In this exercise we ask at which pressure the mean nearest-neighbour distance of KHf2BiO6 (Amm2) reaches 2.1011 Å, within 0.0020 Å. We answer the question with r2SCAN calculations in VASP. For this task, the runs have been set up at 0, 5, 10 and 15 GPa and at no other settings.

The first calculation, at 0 GPa, yields 2.1291 Å.
Since the value is too high and pressure usually brings the atoms closer together, there is no need to test settings on the other side. The next run, at 5 GPa, produces 2.1147 Å.
A straight line through the last two runs reaches the target at about 9.7 GPa. The nearest available setting is 10 GPa, and it gives 2.1015 Å.
This result is within the tolerance, which completes the search.